Among 8 crystals that contain fluorine, one with a minimum direct gap of 6.815 eV (tolerance 0.090 eV) is sought. Candidates are calculated one after the other with LDA+U in SIESTA.

To guide the choice, the table below gives the known mean atomic mass of every candidate.

| candidate | mean atomic mass (u) |
|---|---|
| NiF2 (rutile) | 32.23 |
| FeF2 (rutile) | 31.28 |
| MnF2 (rutile) | 30.98 |
| MgF2 (rutile) | 20.77 |
| ZnF2 (rutile) | 34.46 |
| Ti2BrN2F (Pmm2) | 37.11 |
| BaCuSF (P4/nmm) | 62.98 |
| BaAgSF (P4/nmm) | 74.06 |

Among crystals that contain fluorine, a higher mean atomic mass has mostly gone together with a smaller minimum direct gap in earlier results. The search uses this as a guide.

The first candidate is NiF2, and its minimum direct gap comes out as 3.607 eV. That is below the target, so we choose MgF2, whose mean atomic mass of 20.77 u is lower. It gives 6.837 eV. This crystal therefore meets the requirement, which completes the search.